### Which value of the share of S replaced by Te gives Cd2SeS (P3m1) the wanted mean nearest-neighbour distance

We sought the share of S replaced by Te at which the mean nearest-neighbour distance of Cd2SeS (P3m1) reaches 2.7080 Å, within 0.0060 Å. The mean nearest-neighbour distance was calculated with r2SCAN in VASP 6.6.1. Only 0, 25, 50, 75 and 100 % are available as settings for the runs.

The first run, at 0 %, gives 2.5767 Å. The result of the first run was too low. That run used a setting at the end of the range, so only one side was left to search. With 50 %, the value was 2.6271 Å. The step was in the right direction but too short. A run at 75 % gives 2.6566 Å. We went further in the same direction, to 100 %. This gives 2.7062 Å. The result is close enough to 2.7080 Å, so no further runs were needed.